Using VASP 6.6.1 with PBE+D3(BJ), a series of runs is made to locate the strain along [11-20] under uniaxial stress at which the density of WMo3S8 (P-6m2) matches 5.882 g/cm³ to within 0.006 g/cm³. It should be borne in mind that the workflow permits runs at -1.5, -0.75, 0, +0.75 and +1.5 % alone.

The first run, at 0 %, gives 5.824 g/cm³.

It is known that stretching a crystal usually lowers its density. With the present value too low, the search therefore moves to −1.5 %, which returns 5.881 g/cm³. The target is reached to within tolerance, and the search ends.